This search covers 13 crystals of space group P-6m2. It looks for a density of 2.458 g/cm³, within 0.200 g/cm³. Each run is an r2SCAN calculation in GPAW for a single candidate. The candidates and their known mean atomic masses are as follows.

<table>
<tr><th>candidate</th><th>mean atomic mass (u)</th></tr>
<tr><td>Be3InBi2P</td><td>84.40</td></tr>
<tr><td>RbSrCO3F</td><td>36.01</td></tr>
<tr><td>SrAgCO3F</td><td>39.21</td></tr>
<tr><td>BaAs</td><td>106.13</td></tr>
<tr><td>BaP</td><td>84.15</td></tr>
<tr><td>BaSb</td><td>129.55</td></tr>
<tr><td>Zr2Ti3Nb</td><td>69.83</td></tr>
<tr><td>Co6NiIr</td><td>75.56</td></tr>
<tr><td>GaBC</td><td>30.85</td></tr>
<tr><td>Si5C</td><td>25.41</td></tr>
<tr><td>InAlN2</td><td>42.45</td></tr>
<tr><td>Ca7La</td><td>52.43</td></tr>
<tr><td>Li6CS</td><td>10.71</td></tr>
</table>

Among crystals of space group P-6m2, a higher mean atomic mass mostly goes with a higher density. Earlier results show this. The search uses it as a guide.

1. Be3InBi2P is calculated first. It gives 6.403 g/cm³.
2. Since the value is too high, GaBC follows. Its mean atomic mass of 30.85 u is lower. The calculation gives 4.782 g/cm³.
3. The last result is too high. A crystal with a lower mean atomic mass is next. This is Li6CS, with a mean atomic mass of 10.71 u. It gives 1.440 g/cm³.
4. Linear estimate: mean atomic mass of about 16.84 u. Nearest remaining candidate: Si5C, at 25.41 u. Result: 2.517 g/cm³.

This is the crystal looked for. The search concludes.